The task: find, among 10 crystals of four elements, a crystal whose band gap is 5.5 eV within 0.1 eV. We run PBE+U in GPAW 26.7.0, one candidate at a time. Before these calculations, the structures had been relaxed with r2SCAN.

Listed below is the known mean atomic mass for each of the candidates.

```
candidate  structure  mean atomic mass (u)
GaCuSiO4          Cc                 32.19
CoH4Cl2O2       C2/m                 18.43
InCuSn2O6         R3                 51.18
ScTi2AuO6      I-42m                 43.37
MgH4Cl2O2       C2/m                 14.58
CuH4Cl2O2       C2/m                 18.94
ScTi2AgO6      I-42m                 34.46
InCuGe2O6         R3                 41.96
ScTi2CuO6      I-42m                 30.02
TaNbV2O10         Pm                 38.27
```

In earlier results for crystals of four elements, the band gap was mostly smaller where the mean atomic mass was higher. This tells us which candidate to try next.

The first calculation, for ScTi2CuO6, gives a band gap of 1.6 eV.

That is too low, so the next pick has a lower mean atomic mass: MgH4Cl2O2, at 14.58 u. It gives 5.5 eV.

So this crystal is the one we were looking for.